## On the pressure required for a given lattice parameter c in Zn5Se2S3 (R3m)

At which pressure does the lattice parameter c of Zn5Se2S3 (R3m) reach 47.2723 Å, within 0.0300 Å? This was determined by PBEsol calculations in the unnamed code. The available settings are limited to 0, 1, 2 and 3 GPa.

Starting at 0 GPa, the calculation returns 47.4575 Å.

The result up to this point is too high. Given that pressure usually shortens the lattice parameters, the setting 1 GPa is taken next, and it gives 47.2562 Å.

This agrees with the target of 47.2723 Å within the tolerance, and the search ends after two runs.